### Finding the pressure that gives InSb (zinc blende) the wanted lattice parameter a

We want the pressure at which InSb (zinc blende) has a lattice parameter a of 6.4706 Å, within 0.0060 Å. The calculations for this are done with PBEsol in Quantum ESPRESSO. The available settings are 0, 1, 2 and 3 GPa, and runs can only be done at these values.

For a start, we try 3 GPa, which gives 6.3849 Å.

Our result is too low, so we need to move the setting. We know that pressure usually shortens the lattice parameters. That points us to 1 GPa, which gives 6.4664 Å. This result is within the tolerance, and we are done after two runs.